**Target effective hole mass: a search among crystals of space group P3m1 that contain selenium**

This memo tracks a search through 13 crystals of space group P3m1 that contain selenium for an effective hole mass of 0.17 mₑ, within 0.01 mₑ. Each candidate is run separately with PBE in FLEUR MaX-R8.1. The geometries were taken as relaxed with PBEsol, a different method from the one used for these results.

Here is the band gap of each candidate, taken from earlier calculations:

```
candidate,band gap (eV)
Zn2HgSeS2,0.6
MgCdHgSe3,0.3
ZnCdSe2,0.8
ZnBeTeSe,1.4
Pb2SeS,1.1
NaBiTeSe,0.8
ZnPbSeS,0.7
MgZn2Se3,1.6
MgZnSe2,1.7
ZnSnSeS,0.7
NaSbTeSe,0.4
ZnCd2Te2Se,0.4
Zn3SeS2,1.6
```

Among crystals of space group P3m1 that contain selenium, those with a larger band gap mostly have a larger effective hole mass as well, judging by earlier results. That shapes which candidate we try. Starting with MgCdHgSe3, we get an effective hole mass of 0.11 mₑ. Since the value is too low, we try ZnPbSeS, which has a larger band gap of 0.7 eV. Result: 0.48 mₑ. The result is above target, so a smaller band gap is called for. ZnCd2Te2Se has 0.4 eV and comes out at 0.17 mₑ. That matches the target of 0.17 mₑ, and the search ends with this crystal.